Using the unnamed code with PBEsol, we search for the strain along [110] under uniaxial stress that brings the electronic permittivity of TiCoSb (half-Heusler) to 19.91 within 0.01. Runs can be carried out only at -2.4, -1.2, 0, +1.2 and +2.4 %, with no intermediate settings.

The first run, at 0 %, gives 19.83. With the result below the target and only one point available, a run at +2.4 % tests the direction. It returns 20.03.

A linear estimate from the last two points places the target near +1.0 %. We run the closest setting, +1.2 %, and obtain 19.92. This value falls inside the tolerance, which concludes the search.